## Searching crystals of space group Imm2 for a target minimum direct gap

The question is which of 13 crystals of space group Imm2 has a minimum direct gap of 0.24 eV within 0.06 eV. To answer it, we calculate the minimum direct gap with LAK in VASP 6.6.1, taking the candidates one by one. The geometries entering these calculations come from a prior relaxation with r2SCAN.

To steer the search we use the mean atomic mass, which is already known for every candidate, as shown in the table below.

| candidate | mean atomic mass (u) |
|---|---|
| Zn2CdSe2S | 72.2 |
| Al5As4P | 46.6 |
| Al3In2As4P | 64.1 |
| Al2GaSb3 | 81.5 |
| Si3Ge2 | 45.9 |
| CdHg2Se2S | 117.3 |
| Zn2BeTeS2 | 55.2 |
| Ga5As4P | 67.9 |
| Al4GaP5 | 33.3 |
| Sc2GeTe3Se | 89.2 |
| Al3AsPN | 33.5 |
| In5As4P | 90.5 |
| Ga2Te3 | 104.4 |

Earlier results for crystals of space group Imm2 show that those with a higher mean atomic mass mostly have a smaller minimum direct gap, and this guides our choice among the candidates.

1. Beginning with Ga2Te3, we find a minimum direct gap of 0.94 eV.
2. As the last result is too high, we pick CdHg2Se2S, whose mean atomic mass of 117.3 u is higher, and find 0.21 eV.

With this result inside the tolerance, we have found the crystal we were looking for.